## Matching a set minimum direct gap within crystals of three elements

Question: which of 12 crystals of three elements has a minimum direct gap of 2.441 eV, within 0.100 eV? We calculate the minimum direct gap with PW91 in GPAW, one candidate at a time. Before these calculations, the structures had been relaxed with PBE. The mean atomic mass of every candidate is already known:

```
candidate  structure  mean atomic mass (u)
MgTiO3          C2/c                    24
KAsF6            R-3                    29
Sr3CdF8        Pm-3m                    44
HfTiO4         P-4m2                    48
MgPb2Br6       P-3m1                   102
Ga4AsP3           Cm                    56
Al4AsP3           Cm                    34
GaAlSb2          R3m                    85
Na4BrCl3      I4/mmm                    35
RbAgSe        I4/mmm                    91
NbAlO4        P2_1/c                    31
Bi2SeO2       I4/mmm                   106
```

Earlier results for crystals of three elements show that those with a higher mean atomic mass mostly have a smaller minimum direct gap. That guides the choice here.

First candidate: Bi2SeO2. Its minimum direct gap comes out at 1.315 eV. Since that is too low, we pick a crystal with a lower mean atomic mass, namely GaAlSb2 at 85 u. It gives 0.146 eV. The rule of thumb fails for GaAlSb2: its result moves away from the target. The mean atomic mass is not the whole story, and we keep going. Since that is too low, we pick a crystal with a lower mean atomic mass, namely Sr3CdF8 at 44 u. It gives 4.840 eV. Linear estimate from the last two results: a mean atomic mass of about 65 u. The closest remaining candidate is Ga4AsP3 (56 u). Result: 1.142 eV. A linear estimate puts the required mean atomic mass at about 52 u. Among the remaining crystals HfTiO4, at 48 u, is nearest. Its result is 2.405 eV. With 2.405 eV, HfTiO4 is within the tolerance. Done after five runs.